This section identifies which of 11 crystals of space group I4_1/amd has a basal-plane phonon-limited resistivity at 300 K of 88.0 μΩ cm, within 3.0 μΩ cm. The basal-plane phonon-limited resistivity at 300 K is calculated for one candidate at a time with PBEsol in the unnamed plane-wave code. Each candidate's Drude plasma energy has been determined in earlier calculations. The values are as follows.

```
candidate  Drude plasma energy (eV)
LaSi2                         5.286
NbAl                          4.246
LaGa2                         3.773
NbB2                          8.164
Sc2O                          2.969
Sc2N                          2.801
TaB2                          8.795
Ti2N                          3.046
PtRh                          8.064
AgPt                          4.309
Sn                            9.150
```

The choice of candidates rests on a trend seen in earlier results for crystals of space group I4_1/amd, where a higher Drude plasma energy mostly comes with a lower basal-plane phonon-limited resistivity at 300 K.

The search begins with LaSi2, whose basal-plane phonon-limited resistivity at 300 K comes out as 21.0 μΩ cm. Since the result is too low, Sc2O is chosen next for its lower Drude plasma energy (2.969 eV). Its calculation yields 60.7 μΩ cm. A result below the target calls for a crystal with a lower Drude plasma energy. The next candidate, Sc2N (2.801 eV), gives 87.1 μΩ cm. With its result inside the tolerance, this crystal is the one sought, and no further candidates are examined.